This section follows a search among 9 crystals of space group R3 for a formation energy of −2.05 eV/atom, within 0.07 eV/atom, in which the candidates are calculated one at a time with PBEsol in VASP 6.6.1. Earlier calculations provide the volume per atom for every candidate, as collected below.

| candidate | volume per atom (Å³) |
|---|---|
| Y3Al4GaO12 | 10.0 |
| AlGa5N6 | 11.2 |
| SrCdSn2O6 | 13.8 |
| Li7VO6 | 8.5 |
| Zr3Si3N8 | 11.7 |
| Al2GaInSe6 | 21.8 |
| MnFeBi2O6 | 11.7 |
| AgAu3Sn4 | 21.4 |
| Ga5InAs4P2 | 22.6 |

Earlier results for crystals of space group R3 show that those with a larger volume per atom mostly have a higher formation energy as well, and this guides the choice among the candidates.

Taking Ga5InAs4P2 as the first candidate, we obtain a formation energy of −0.29 eV/atom. Since the result exceeds the target, we turn to a smaller volume per atom and take Zr3Si3N8, with 11.7 Å³, which gives −1.25 eV/atom. As the last result is too high, we move to Li7VO6, whose volume per atom is smaller at 8.5 Å³, and obtain −2.09 eV/atom. This is the crystal that was sought, and the search ends here.